Searching among crystals that contain iridium for a crystal with a chosen mean nearest-neighbour distance

The search covers 15 crystals that contain iridium and looks for a mean nearest-neighbour distance of 2.7304 Å, allowing 0.0200 Å. Candidates are calculated singly with LDA, using VASP. The mean atomic mass of every candidate is already known and is listed in the table below.

<table>
<tr><th>candidate</th><th>structure</th><th>mean atomic mass (u)</th></tr>
<tr><td>Ti3Ir</td><td>Pm-3n</td><td>84</td></tr>
<tr><td>AlCu9PtIr</td><td>Imm2</td><td>82</td></tr>
<tr><td>LaCe2Ir9</td><td>R3m</td><td>179</td></tr>
<tr><td>AgPtIr3</td><td>R3m</td><td>176</td></tr>
<tr><td>TaMnAlIr</td><td>F-43m</td><td>114</td></tr>
<tr><td>PdIr2Si3</td><td>P4mm</td><td>96</td></tr>
<tr><td>Ir3Ru3W2</td><td>P-6m2</td><td>156</td></tr>
<tr><td>VIr3O8</td><td>C2/m</td><td>63</td></tr>
<tr><td>IrRu</td><td>P4/mmm</td><td>147</td></tr>
<tr><td>CoIrSiGe</td><td>Pmn2_1</td><td>88</td></tr>
<tr><td>Co2IrSi6</td><td>P-3m1</td><td>53</td></tr>
<tr><td>LiIr6P4</td><td>P-6m2</td><td>117</td></tr>
<tr><td>GaIr</td><td>CsCl type</td><td>131</td></tr>
<tr><td>IrSn</td><td>P6/mmm</td><td>155</td></tr>
<tr><td>Nb3Ir</td><td>Pm-3n</td><td>118</td></tr>
</table>

Among crystals that contain iridium, earlier results show that those with a higher mean atomic mass mostly have a larger mean nearest-neighbour distance. This guides the choice of the next candidate.

For Nb3Ir, the first crystal calculated, the mean nearest-neighbour distance is 2.6283 Å. With the last result too low, GaIr is chosen next for its higher mean atomic mass of 131 u. Its calculation gives 2.6033 Å. The result for GaIr moved away from the target, against the rule of thumb, which shows that mean atomic mass is not all that matters. The search continues. Since the result lies below the target, a crystal with a higher mean atomic mass is taken next: Ir3Ru3W2, at 156 u, which gives 2.6774 Å. A linear estimate based on the last two results points to a mean atomic mass of about 174 u, so AgPtIr3, whose mean atomic mass of 176 u is nearest among those left, is calculated next. It gives 2.6903 Å. This is too low, so the next candidate should have a higher mean atomic mass. The choice is LaCe2Ir9, whose mean atomic mass is 179 u, and it gives 2.7298 Å. With this value the crystal meets the requirement, and no further candidates need to be calculated.